The question is at which biaxial strain in the (110) plane the volume per atom of ZnGeAs2 (I-42d) reaches 23.139 Å³, within 0.020 Å³. I answered it with calculations using PBE+D3(BJ) in SIESTA 5.4.2. As for the grid, it covers -1.5, -1, -0.5 and 0 % and nothing in between, since no other settings could be run.

The first run, at 0 %, gives 23.289 Å³. Given that stretching a crystal usually gives it more volume and that the result is too high, -0.5 % is next. That run returned 23.127 Å³. That is within tolerance of the target, so the search stops here. Between the runs, an interpolation puts exactly 23.139 Å³ at roughly -0.463 %.